**Matching a target band gap within crystals of 5 elements**

We search 12 crystals of 5 elements for one with a band gap of 3.049 eV, within 0.100 eV, and calculate the band gap with PBE0 in VASP 6.6.1 for one candidate at a time. Before these calculations, PBEsol relaxes all crystal structures. The table below lists the mean atomic mass of each candidate, which is already known.

| candidate | structure | mean atomic mass (u) |
|---|---|---|
| MgZn2CdSeS3 | Cm | 55.33 |
| Zn3CdHg2Te3Se3 | P31m | 110.79 |
| LaYAg2W4O16 | C2 | 59.79 |
| Cs2Pb2IBr2Cl3 | Pmm2 | 107.33 |
| ScAlGaInO6 | Cm | 35.25 |
| Li2AlGaTe2Se2 | P1 | 65.47 |
| Na3MnPCO7 | P2_1/m | 21.45 |
| BaSrTiSnO6 | F-43m | 48.75 |
| ZrHf2Si4SnO16 | P-4m2 | 38.97 |
| Sr3CaHf2Sn2O12 | P-4 | 54.47 |
| Li2AlGaTeSe3 | P1 | 59.39 |
| Ba4ZrTi2SnO12 | Pmm2 | 52.35 |

The search relies on earlier results for crystals of 5 elements, in which a higher mean atomic mass mostly comes with a smaller band gap. Our first calculation, for ZrHf2Si4SnO16, yields a band gap of 5.809 eV. The last value lies above the target, so the next candidate needs a higher mean atomic mass. We choose Li2AlGaTe2Se2 (65.47 u), which gives 3.663 eV. We are above the target and move to a higher mean atomic mass: Cs2Pb2IBr2Cl3, at 107.33 u, yields 3.054 eV. The result identifies this crystal as the one sought, which completes the search.